Runs with RPBE in Quantum ESPRESSO 7.5 are used to find the biaxial strain in its plane at which GeSe (single layer) reaches an ionisation energy of 4.52 eV. A deviation of up to 0.04 eV is accepted. Atomic positions and cells were relaxed beforehand with PBEsol. Calculations are available only at -1.5, 0, +1.5 and +3 %.

At 0 %, the first run gives 4.05 eV.

The result is too low. A single run cannot show the direction. The next run is at -1.5 %, and it gives 3.79 eV.

A straight line through the last two runs reaches the target at about +2.7 %. The nearest available setting is +3 %. It gives 4.53 eV.

This is within the tolerance. The search ends here.